**Finding the pressure at which TiWO5 (Pm) reaches a target lattice parameter a**

For TiWO5 (Pm), the pressure giving a lattice parameter a of 6.18 Å within 0.01 Å is located with PBE calculations in SIESTA. Computations were restricted to 0, 2.5, 5 and 7.5 GPa.

The first run, at 0 GPa, gives 6.20 Å.

The current value is too high, and pressure usually shortens the lattice parameters. Accordingly, 5 GPa is tried next and yields 6.15 Å.

A straight line through the last two runs reaches the target at about 2.0 GPa. The nearest available setting, 2.5 GPa, gives 6.18 Å.

This lies within tolerance, so the search stops after three runs.